Which strain along [001] under uniaxial stress gives Pd (fcc) the wanted volume per atom

At what strain along [001] under uniaxial stress does the volume per atom of Pd (fcc) come to 14.68 Å³ within 0.01 Å³? I determined this with MEAM calculations in LAMMPS 22 Jul 2025. The available runs cover -1.2, 0, +1.2 and +2.4 % and nothing in between.

At +1.2 % the result is 14.73 Å³.

With the value too high, I used what is known from physics: stretching a crystal usually gives it more volume. That pointed me to −1.2 %, and the run gave 14.68 Å³. That is close enough, so no further runs were needed.